Which of 10 crystals that contain hydrogen has an effective electron mass of 0.466 mₑ, within 0.005 mₑ? We calculate the effective electron mass one candidate at a time with PBEsol+D3 in SIESTA 5.4.2.

Below is the band gap of each candidate, as obtained in earlier calculations.

| candidate | structure | band gap (eV) |
|---|---|---|
| Ca4H7F | P-43m | 0.8 |
| Li6HS2I | C2 | 2.9 |
| KH | rock salt | 3.2 |
| NaH | rock salt | 3.7 |
| K3ZnH5 | I4/mcm | 3.5 |
| Rb4HCl3 | P4/mmm | 3.2 |
| K3CdH5 | I4/mcm | 3.4 |
| K6ZnCdH10 | I-42m | 3.4 |
| SnH5CI2BrN2 | Pm | 0.7 |
| K2HF | P4/mmm | 3.9 |

Earlier results for crystals that contain hydrogen show that those with a larger band gap mostly have a larger effective electron mass. This guides the choice of candidates.

1. The calculation for K6ZnCdH10, the first candidate, yields an effective electron mass of 0.541 mₑ.
2. To bring the value down, the next candidate has a smaller band gap. This is Li6HS2I at 2.9 eV, giving 0.426 mₑ.
3. This is too low, so the next candidate has a larger band gap: KH, with 3.2 eV. It gives 0.469 mₑ.

The result is close enough to 0.466 mₑ, and this crystal completes the search.